Dependence of the volume per atom of Ga3AlAs4 (Pmm2) on the strain along [100] under uniaxial stress and choice of a working point

The aim of this experiment is to find the strain along [100] under uniaxial stress at which Ga3AlAs4 (Pmm2) has a volume per atom of 23.633 Å³, with a tolerance of 0.020 Å³. The runs use GFN1-xTB in tblite 0.8.0. Calculations are available only at the following settings: 0, +1, +2 and +3 %.

We begin at +3 %, which yields 23.730 Å³.

So far the result is too high. It is known that stretching a crystal usually gives it more volume. The search therefore continues with +2 %, and the calculation returns 23.634 Å³.

This value satisfies the tolerance, so the protocol stops at this point.